We want to find the share of Si replaced by Pb at which the density of Si3Sn (P3m1) comes to 3.6 g/cm³, to within 0.2 g/cm³, and use LDA calculations in GPAW for this purpose. It is worth keeping in mind that the runs are limited to a fixed set of settings, namely 0, 33.3, 66.7 and 100 %.

A first calculation at 66.7 % yields 7.2 g/cm³. The result is too high, but from one point we cannot yet see the direction. A second run at 33.3 % gives 5.8 g/cm³. The direction is right, but the target has not been reached. The next run, at 0 %, yields 3.7 g/cm³. This agrees with the target within the tolerance, which concludes the search.